The question here is simple: which strain along [0001] under uniaxial stress gives BN (wurtzite) a shear modulus of 365 GPa, to within 1 GPa? We answer it step by step with PBEsol calculations in Quantum ESPRESSO. Each calculation has to use one of the settings listed here: 0, +1.2, +2.4 and +3.6 %.

Starting at +1.2 %, we obtain 382 GPa.
We are above the target, and we cannot tell from one result which way to go. A run at +2.4 % gives 374 GPa.
If we draw a straight line through the last two results, it meets the target at roughly +3.8 %. We therefore run at +3.6 %, the closest available setting, and get 365 GPa.
This is near enough to 365 GPa, so we stop after three runs.